# Pressure as a means of setting the mean nearest-neighbour distance of Al2O3 (C2/m)

Using UPET 0.3.1 at the PET-OMAD-S+D3(BJ) level, we search for the pressure at which the mean nearest-neighbour distance of Al2O3 (C2/m) equals 1.785 Å within 0.001 Å. Calculations could be carried out only at 0, 2.5, 5, 7.5 and 10 GPa.

An initial calculation at 2.5 GPa yields 1.778 Å. The value obtained so far is too low. Since pressure usually brings the atoms closer together, the next run used 0 GPa, which gave 1.785 Å. This value lies within the tolerance, and the search therefore ends after two runs.